**Formation energy across crystals that contain yttrium: finding a suitable candidate**

Among 14 crystals that contain yttrium, we want the one whose formation energy lies within 0.10 eV/atom of -1.75 eV/atom. We calculate the formation energy for one candidate at a time with SevenNet-l3i5, using SevenNet.

The mean atomic mass is already known for every candidate and is listed below.

| candidate | mean atomic mass (u) |
|---|---|
| LuYNi4Si4 (C2/m) | 61 |
| Y4PClO4 (C2/m) | 49 |
| YGe (Cmcm) | 81 |
| Y4AlInN6 (Pmmm) | 48 |
| Y2Zn4CoPb4 (Pmm2) | 121 |
| LuYAl2O6 (I-42m) | 41 |
| Y3TiO6 (P-62m) | 41 |
| YSe (rock salt) | 84 |
| YTaO4 (P2_1/c) | 56 |
| YN (rock salt) | 51 |
| Li3La2YO6 (C2/m) | 40 |
| YFe2Si2 (I4/mmm) | 51 |
| YRu2P2 (I4/mmm) | 71 |
| Y4Ni3PtSb4 (P-43m) | 101 |

We rely on a trend seen earlier for crystals that contain yttrium: where the mean atomic mass is higher, the formation energy is mostly higher as well. This helps decide which candidate comes next.

Run 1: Y4Ni3PtSb4, giving -1.00 eV/atom.

Too high. We move to a crystal with a lower mean atomic mass, namely YSe (84 u), which gives -1.77 eV/atom.

This crystal meets the target of -1.75 eV/atom within the tolerance, so it is the one we were looking for, found after two runs.